The task is to find the biaxial strain in the (0001) plane that brings the in-plane stress of CrFe3O6 (R3) to 8.2 GPa. A deviation of up to 0.8 GPa is accepted. We use rigid-ion Morse in LAMMPS. We can compute results at -2, -1, +1 and +2 %, and at no other setting.

The search begins at -1 %, with a result of -4.1 GPa.

The value so far is too low. It is known that more stretching needs more tensile stress. The next run therefore used +1 % and gave 3.9 GPa.

A linear estimate from the last two runs points to about +2.1 %. We run the closest setting, +2 %, and get 7.7 GPa.

This meets the target of 8.2 GPa within the tolerance. The search ends after three runs.